To find which of 11 crystals that contain gallium reaches a refractive index at 193 nm of 1.85 within 0.05, the candidates are calculated one by one with PBEsol in GPAW 26.7.0.

Earlier calculations give the band gap of each candidate, as listed below.

```json
[
  {"candidate": "GaInAg2S4 (I-42m)", "band gap (eV)": 0.3},
  {"candidate": "GaBSbAs (Pmm2)", "band gap (eV)": 0.0},
  {"candidate": "AlGaSbAs (Pmm2)", "band gap (eV)": 0.2},
  {"candidate": "AlGaTeS2 (Imm2)", "band gap (eV)": 1.9},
  {"candidate": "GaInSbAs (Pmm2)", "band gap (eV)": 0.0},
  {"candidate": "Ga2Mo3 (P4/mbm)", "band gap (eV)": 0.0},
  {"candidate": "VMnGaNi (F-43m)", "band gap (eV)": 0.0},
  {"candidate": "GaInS2 (I4/mcm)", "band gap (eV)": 0.0},
  {"candidate": "AlGa3Te2Se2S2 (P1)", "band gap (eV)": 1.7},
  {"candidate": "GaInAu2S4 (I-42m)", "band gap (eV)": 0.0},
  {"candidate": "VGaNi2 (Heusler)", "band gap (eV)": 0.0}
]
```

As earlier results for crystals that contain gallium show, those with a larger band gap tend to have a higher refractive index at 193 nm, which serves as a guide in choosing candidates.

For GaBSbAs, the first candidate, the refractive index at 193 nm comes out as 1.07.

Too low a result points to a larger band gap, and AlGa3Te2Se2S2, at 1.7 eV, is calculated next, yielding 1.86.

This crystal is therefore the one that was sought.